### Screening crystals of space group P-6m2 that contain sulfur for a target minimum direct gap

The goal is a minimum direct gap of 0.68 eV, with a tolerance of 0.04 eV. We go through 10 crystals of space group P-6m2 that contain sulfur one at a time and calculate the minimum direct gap with r2SCAN+rVV10 in the unnamed plane-wave code.

The table below collects the mean nearest-neighbour distance of the candidates from earlier calculations.

| candidate | mean nearest-neighbour distance (Å) |
|---|---|
| WMoS4 | 2.4050 |
| GaInSeS | 2.4943 |
| WMo3S8 | 2.4042 |
| ZnPbS2 | 2.4529 |
| GaTlSeS | 2.5319 |
| La2BeSb2S | 2.6989 |
| CrMoS4 | 2.3450 |
| InS | 2.5215 |
| ZnSnS2 | 2.4139 |
| Ga2SeS | 2.3930 |

The search draws on earlier results for crystals of space group P-6m2 that contain sulfur, which show that a larger mean nearest-neighbour distance mostly comes with a smaller minimum direct gap.

The search begins with WMoS4. Its minimum direct gap comes out at 1.58 eV. This is too high, so the next candidate has a larger mean nearest-neighbour distance: GaTlSeS, at 2.5319 Å. It gives 0.70 eV. After two runs, GaTlSeS reaches 0.70 eV and so meets the target of 0.68 eV.